## Finding the biaxial strain in the (100) plane that gives Ga3In2As2P3 (Cm) a chosen band gap

The aim is to find the biaxial strain in the (100) plane that brings the band gap of Ga3In2As2P3 (Cm) to 0.47 eV, to within 0.01 eV. Calculations use PBE in CP2K. Any run has to use one of -2.25, -1.5, -0.75 and 0 %.

At 0 %, the first result is 0.37 eV.

Starting from an extreme setting left just one direction open once the first value proved too low. Next in line is -0.75 %, which yields 0.41 eV.

Not far enough yet. The next run, at -1.5 %, yields 0.44 eV.

Drawing a straight line through the last two points puts the target near -2.25 %. We run the closest available setting, -2.25 %, and get 0.47 eV.

Since this falls within the tolerance, no further run is needed.